Among 12 crystals of two elements, the aim is to find one with a maximum zone-centre phonon frequency without LO shift of 393.33 cm⁻¹, within 20.00 cm⁻¹. The maximum zone-centre phonon frequency without LO shift is calculated with r2SCAN+D3(BJ) in the unnamed plane-wave code, one candidate at a time.

The table below lists the mean nearest-neighbour distance for each candidate. These values come from earlier calculations.

| candidate | mean nearest-neighbour distance (Å) |
|---|---|
| ZrS2 (R-3m) | 2.5628 |
| PS2 (C2/m) | 2.0905 |
| H11C19 (P2_1/c) | 1.1564 |
| SnO2 (P4_2/mnm) | 2.0528 |
| Rh2O3 (R-3c) | 2.0286 |
| GaSe (R3m) | 2.4430 |
| La2O3 (Ia-3) | 2.4135 |
| BiBr (C2/m) | 2.9398 |
| YBr (P-3m1) | 2.9066 |
| AlP (zinc blende) | 2.3629 |
| WSe2 (R3m) | 2.5284 |
| HfS2 (Fd-3m) | 2.5417 |

For crystals of two elements, the maximum zone-centre phonon frequency without LO shift has mostly decreased as the mean nearest-neighbour distance increased in earlier results. The choice of the next candidate follows this pattern.

WSe2 is calculated first. The result is 308.77 cm⁻¹. This result is too low. A crystal with a smaller mean nearest-neighbour distance is taken next. This is GaSe, with a mean nearest-neighbour distance of 2.4430 Å, and it gives 310.39 cm⁻¹. The result is below the target. Moving to a smaller mean nearest-neighbour distance leads to La2O3, whose mean nearest-neighbour distance is 2.4135 Å. The calculation gives 518.00 cm⁻¹. The search ends without a match. The results so far and the rule that guided the search put the mean nearest-neighbour distance of the wanted crystal between 2.4135 Å and 2.4430 Å. None of the untried candidates falls in that range. The closest result was that of GaSe, at 310.39 cm⁻¹.